## Screening crystals of space group P6/mmm for a target volume per atom

We search 13 crystals of space group P6/mmm for a volume per atom of 7.7 Å³, allowing a deviation of 0.5 Å³. The calculations, one candidate at a time, use MACE-MPA-0 in MACE 0.3.16. To guide the choice, the table below lists the mean atomic mass of each candidate, which is already known.

```
candidate   mean atomic mass (u)
In2Ni3Sb                   87.91
CaGe2                      61.78
CaZn5                      61.16
YSc3B8                     25.85
YNi5                       63.73
CrB2                       24.54
FeSn                       87.28
NdMn6Ge6                   69.97
LaRu3Si2                   83.05
Ag2Hg                     138.78
YMn6Si4Ge2                 52.01
TlAs2                     118.07
LaIr3Ge2                  143.47
```

For crystals of space group P6/mmm, earlier results suggest that a higher mean atomic mass mostly goes with a larger volume per atom. This trend helps us decide which candidate to try next.

The first candidate is LaIr3Ge2, and the calculation gives 17.9 Å³. Because the value is above the target, we look for a lower mean atomic mass and take CaZn5 (61.16 u). Its result is 17.7 Å³. Since we are above the target, the next candidate should have a lower mean atomic mass. We choose CrB2, whose mean atomic mass is 24.54 u, and get 7.5 Å³. That makes this crystal the one sought, and no further candidates need to be checked.